Which of the 10 crystals of four elements has a volume per atom of 10.098 Å³, within 0.700 Å³? We calculate the volume per atom of one candidate after another with MACE-MPA-0+D3(BJ) in MACE.

What we know beforehand is the mean atomic mass of every candidate, listed here:

\begin{tabular}{lrr}
\hline
candidate & structure & mean atomic mass (u) \\
\hline
ZrHfTi2S8 & Pmm2 & 51.8 \\
LiZr2BiO6 & P4/mmm & 49.4 \\
ZnAl4CdO8 & F-43m & 29.6 \\
MgZnCdO3 & Cm & 41.7 \\
Al6Ga2Te3Se5 & Pm & 67.4 \\
MgGa2SiO6 & P-6m2 & 28.8 \\
Bi4TeSe4O & Cm & 129.5 \\
Mg3ZnSi4P8 & P1 & 31.2 \\
Bi4BrCl3O4 & Amm2 & 90.5 \\
Ba2ZrSnO6 & P4/mmm & 58.1 \\
\hline
\end{tabular}

Since earlier results for crystals of four elements show that a higher mean atomic mass mostly comes with a larger volume per atom, we choose the next candidate with this in mind. Beginning with Ba2ZrSnO6, we find a volume per atom of 14.783 Å³. That is too high, so the next candidate should have a lower mean atomic mass: ZnAl4CdO8, with 29.6 u, which gives 10.066 Å³. This crystal satisfies the target of 10.098 Å³, which ends the search.